Among 12 crystals of 5 elements, a crystal with a band gap of 1.03 eV is sought, with a tolerance of 0.20 eV. Each candidate is calculated in turn, using HSE06@PBE in GPAW. The geometries used here come from an earlier relaxation with PBEsol. The mean atomic mass of each candidate is already known and listed below.

<table>
<tr><th>candidate</th><th>mean atomic mass (u)</th></tr>
<tr><td>RbAg3IBrCl2 (P4/mmm)</td><td>86</td></tr>
<tr><td>K2SnPbIBr5 (Pmmm)</td><td>93</td></tr>
<tr><td>BaSrZrSnO6 (Pmmm)</td><td>53</td></tr>
<tr><td>AlIn4SbAs2P2 (C2)</td><td>82</td></tr>
<tr><td>Mg3Zn3Cd4Hg2S12 (P31m)</td><td>63</td></tr>
<tr><td>Mg2Zn2SiGeO8 (Imm2)</td><td>29</td></tr>
<tr><td>Mg6Zn4CdHgO12 (P1)</td><td>38</td></tr>
<tr><td>RbBe2BO3F2 (R32)</td><td>22</td></tr>
<tr><td>AlGaInB5N8 (Pm)</td><td>24</td></tr>
<tr><td>BaSrZrSnO6 (P4mm)</td><td>53</td></tr>
<tr><td>AlIn3B2Sb3P3 (P31m)</td><td>71</td></tr>
<tr><td>ZrHfSiSnO8 (Pmmm)</td><td>45</td></tr>
</table>

Among crystals of 5 elements, a higher mean atomic mass mostly goes with a smaller band gap, as earlier results show. The search uses this to choose the next candidate.

1. The first calculation is for AlGaInB5N8. It yields a band gap of 3.98 eV.
2. Since the result lies above the target, a crystal with a higher mean atomic mass is taken next: Mg3Zn3Cd4Hg2S12, at 63 u, which gives 2.34 eV.
3. The result is above the target. The next candidate, AlIn3B2Sb3P3, has a higher mean atomic mass of 71 u and gives 1.25 eV.
4. Since the result is too high, AlIn4SbAs2P2 is chosen next for its higher mean atomic mass of 82 u. It yields 1.04 eV.

With this result, the target of 1.03 eV is met within the tolerance. The crystal sought has thus been found.